Which of 11 crystals of space group P-3m1 has a refractive index of 2.817, within 0.050? We calculate the refractive index for one candidate at a time, using r2SCAN in the unnamed code.

The minimum direct gap of each candidate has been calculated before. These results are collected below.

| candidate | minimum direct gap (eV) |
|---|---|
| Cs3Bi2Br9 | 2.9 |
| YGa2N3 | 1.8 |
| K2TiF6 | 5.5 |
| MgBe2P2 | 3.1 |
| MgBe2N2 | 5.8 |
| Y2O3 | 5.2 |
| MgBe2As2 | 2.9 |
| Sc2GaN3 | 2.4 |
| Ba3SrNb2O9 | 3.5 |
| Mg3P2 | 2.5 |
| K3I2Cl | 4.5 |

Earlier results for crystals of space group P-3m1 show that those with a larger minimum direct gap mostly have a lower refractive index. We use this to guide the choice. We start the search with MgBe2N2 and obtain 2.090. We are below the target, so the next crystal should have a smaller minimum direct gap. K3I2Cl fits, with 4.5 eV, and gives 1.615. The rule of thumb fails for K3I2Cl. Its result lies further from the target, so the minimum direct gap does not tell the whole story. We go on. We are below the target, so the next crystal should have a smaller minimum direct gap. YGa2N3 fits, with 1.8 eV, and gives 2.904. A linear estimate from the last two results points to a minimum direct gap of about 2.0 eV. Among the remaining crystals, Sc2GaN3 is closest at 2.4 eV, and it yields 2.917. This is a setback. Sc2GaN3 lands further from the target, contrary to the rule of thumb, which shows that the minimum direct gap is not the only factor. We keep searching. We are above the target, so the next crystal should have a larger minimum direct gap. Mg3P2 fits, with 2.5 eV, and gives 2.798. That value is near enough to the target, and we stop here with this crystal.